We screen 13 crystals of three elements for an effective electron mass of 0.253 mₑ, within 0.020 mₑ, calculating one candidate after another with LAK in VASP 6.6.1. Each candidate's band gap, as obtained in earlier calculations, is given in the table.

```
candidate         structure  band gap (eV)
ZnPbS2                 R-3m          0.886
HfSiO4                 R-3m          2.344
BeSO4                   I-4          7.786
K2ZnH4               I4/mmm          1.999
SrZrO3     cubic perovskite          3.984
TaRuP          half-Heusler          1.002
CuBiO2                 Immm          1.001
Ga3As2P               I-4m2          1.470
ScInN2                 P3m1          1.956
Sr3Si2As4              C2/c          1.450
MgZn3Te4               Pmm2          1.987
CsSnBr3    cubic perovskite          0.984
CsPt2S3                R-3m          1.522
```

For crystals of three elements, earlier results show band gaps and effective electron masses rising together in most cases, and the choice of candidates follows this.

1. First, SrZrO3 is calculated: 0.532 mₑ.
2. Since the value exceeds the target, CsPt2S3 follows, with a smaller band gap (1.522 eV) and a result of 0.530 mₑ.
3. Too high, so we move to a smaller band gap: ZnPbS2, with 0.886 eV, gives 0.242 mₑ.

The result is within tolerance, and the search ends with this crystal after three runs.